Our search covers 8 crystals of four elements. The target is a band gap of 0.85 eV with a tolerance of 0.10 eV. Each step is one calculation with r2SCAN in VASP.

The mean nearest-neighbour distance of each candidate has been calculated before. These results are collected below.

\begin{tabular}{lrr}
\hline
candidate & structure & mean nearest-neighbour distance (Å) \\
\hline
MgZnGeO4 & Cm & 1.811 \\
Ga3InSbP3 & Cm & 2.410 \\
GaIn3Sb3As & Amm2 & 2.702 \\
Hf2GeSnO8 & Cmmm & 1.974 \\
Zn2CdWO6 & Imm2 & 1.938 \\
SiGeS4O12 & P-1 & 1.578 \\
Zn3BiAs2P & P-6m2 & 2.469 \\
HfTi2IrSi4 & Pm & 2.497 \\
\hline
\end{tabular}

Earlier results for crystals of four elements show that those with a larger mean nearest-neighbour distance mostly have a smaller band gap. We use this to guide the choice.

The first candidate is Hf2GeSnO8, which gives 2.65 eV. Too high. To bring the value down, we move to a larger mean nearest-neighbour distance. The next candidate is Ga3InSbP3 with 2.410 Å, and it gives 0.81 eV. This is within the tolerance of the target, so this crystal is the one we were looking for.